**Finding a target transverse speed of sound among crystals of space group Fmmm that contain tungsten**

Which of 10 crystals of space group Fmmm that contain tungsten has a transverse speed of sound of 1.56 km/s, within 0.05 km/s? We calculate the transverse speed of sound for one candidate at a time with PET-OMat-S in UPET.

Earlier calculations provide the following values of the volume per atom for the candidates.

```
candidate,volume per atom (Å³)
Ta6W,17.914
W6Mo,16.116
WMo6,15.846
W4Mo3,16.012
NbW6,16.424
Nb6W,17.951
NbW4,16.528
TaW4,16.512
Ta2WMo2,16.778
Ti2W5,16.202
```

The search draws on earlier results for crystals of space group Fmmm that contain tungsten, which show that a larger volume per atom mostly comes with a lower transverse speed of sound. For the first candidate, TaW4, the calculation yields a transverse speed of sound of 2.50 km/s. This is too high, so the next candidate has a larger volume per atom: Ta6W, at 17.914 Å³. It gives 1.59 km/s. This meets the target of 1.56 km/s, and the search stops after two runs.